**Searching crystals that contain copper for a target density**

We searched 11 crystals that contain copper for one with a density of 9.096 g/cm³, within 0.200 g/cm³. Each candidate was calculated in turn with MACE-MPA-0 in MACE 0.3.16.

The known mean atomic mass of every candidate is listed below.

| candidate | mean atomic mass (u) |
|---|---|
| CrAlCuSb (P2_1) | 66 |
| CuSnP2 (I-42d) | 61 |
| Al10Cu4Ru (R-3m) | 42 |
| Ba4ZnCu2HgO8 (I4/mmm) | 67 |
| Ni7Cu (Fm-3m) | 59 |
| CuP2 (P2_1/c) | 42 |
| Cu3Ag3Sn2 (Pmm2) | 94 |
| GaCuAsBr (I2_12_12_1) | 72 |
| ZrTaCu (I4mm) | 112 |
| TaAlCu (Imma) | 90 |
| CdCu2SnO4 (P-31m) | 53 |

We guided the choice by a trend seen in earlier results for crystals that contain copper. Those with a higher mean atomic mass mostly show a higher density. The first calculation, for Ba4ZnCu2HgO8, gives 6.008 g/cm³. The value is too low. The next candidate, Cu3Ag3Sn2, has a higher mean atomic mass of 94 u and gives 9.146 g/cm³. It is therefore the crystal we were looking for. The search took two runs.